Among 10 crystals that contain magnesium, we look for one with a band gap of 1.707 eV ± 0.100 eV. Candidates are calculated one by one with PBEsol in VASP. Each candidate's formation energy is already available from earlier calculations, as shown here.

```
candidate,structure,formation energy (eV/atom)
MgZnCd2Hg2O6,Cm,-1.0912
MgZnAgPb,F-43m,0.0865
MgNb2O6,P2_1/c,-2.8165
MgGeP2,I-42d,-0.2948
MgZrAlIr,F-43m,-0.6543
MgCd3Sn2O8,Pm,-1.6317
MgCd3,P6_3/mmc,-0.0846
MgCoPt2O4,P2/m,-1.2769
MgTa2O6,Cmmm,-2.9060
MgPbO2,P4/nmm,-1.7630
```

Earlier calculations on crystals that contain magnesium show formation energies and band gaps mostly moving in opposite directions: a higher formation energy tends to come with a smaller band gap. The search relies on this.

The first calculation, for MgZnAgPb, gives a band gap of 0.000 eV. The last result is below the target, so MgCd3Sn2O8 follows, whose formation energy of -1.6317 eV/atom is lower. It yields 0.925 eV. The result lies below the target. A crystal with a lower formation energy comes next, MgTa2O6 (-2.9060 eV/atom), and gives 2.489 eV. The result lies above the target. A crystal with a higher formation energy comes next, MgPbO2 (-1.7630 eV/atom), and gives 1.773 eV. That matches the target of 1.707 eV, and the search among the crystals stops here.